# Finding the biaxial strain in the (001) plane that gives ZrO2 (Pca2_1) a chosen volume per atom

At which biaxial strain in the (001) plane does the volume per atom of ZrO2 (Pca2_1) reach 11.662 Å³, within 0.020 Å³? Calculations with CHGNet 0.3.0 in the chgnet package answer the question. Calculations are available only at -3, -2, -1 and 0 %.

Starting at 0 %, the result is 11.794 Å³. The value found up to this point is too high. Stretching a crystal usually gives it more volume, so the search moves to −1 %, where the result is 11.657 Å³. This meets the target of 11.662 Å³ within the tolerance, which ends the search. An interpolation between runs places exactly 11.662 Å³ at about −0.96 %.